# Biaxial strain in the (0001) plane as a control on the volume per atom of Al3Ga2As2P3 (R3m)

We ask at which biaxial strain in the (0001) plane the volume per atom of Al3Ga2As2P3 (R3m) reaches 21.949 Å³, within 0.050 Å³, and answer this with PET-OMat-S calculations in UPET. It should be kept in mind that the calculations were restricted to -1.5, -0.75, 0, +0.75 and +1.5 %.

The search opens with a run at -1.5 %, which gives 21.438 Å³.

The current value is too low, and the physics offers a clear guide here: stretching a crystal usually gives it more volume. Following this, the search turns to -0.75 %, where the value is 21.688 Å³.

From a linear estimate based on the last two runs, the target should lie near +0.03 %. A run at the nearest available setting, 0 %, gives 21.940 Å³.

This meets the target of 21.949 Å³ within the tolerance, which concludes the search after three runs.